The target is a mean nearest-neighbour distance of 1.882 Å for CaB6 (Pm-3m), with a tolerance of 0.001 Å. The setting varied is the biaxial strain in the (110) plane. Each run uses PBE in VASP 6.6.1. Only the settings 0, +0.8, +1.6 and +2.4 % were available for the runs.

The first run, at 0 %, gives 1.869 Å. The value obtained so far is too low. Since stretching a crystal usually moves its atoms apart, the search moves to +1.6 %. This run gives 1.878 Å. The last two runs suggest, on a straight line, a setting of about +2.31 %. The closest available choice is +2.4 %, which gives 1.884 Å. Between +1.6 % and +2.4 % there is no further setting to try. The target of 1.882 Å falls between their results, yet neither is close enough. Of the two, +2.4 % comes closest with 1.884 Å. A straight line through both results crosses the target at roughly +2.13 %.